The band gap of HfWSi2O8 (Imm2) depends on the biaxial strain in the (001) plane, and HSE06@PBE runs in GPAW are used to find where it reaches 1.41 eV, within 0.01 eV. A prior relaxation with r2SCAN provided the crystal structures for these calculations. The workflow accepts -1, 0, +1 and +2 % as settings and no others.

A first calculation at 0 % gives 1.47 eV. The value is above the target, and the direction is not yet known. A second run is made at +2 %, giving 1.33 eV.

Drawing a straight line through the last two results puts the target near +0.9 %. The next run uses +1 % and gives 1.40 eV. This is within the tolerance of the target, and the search ends after three runs.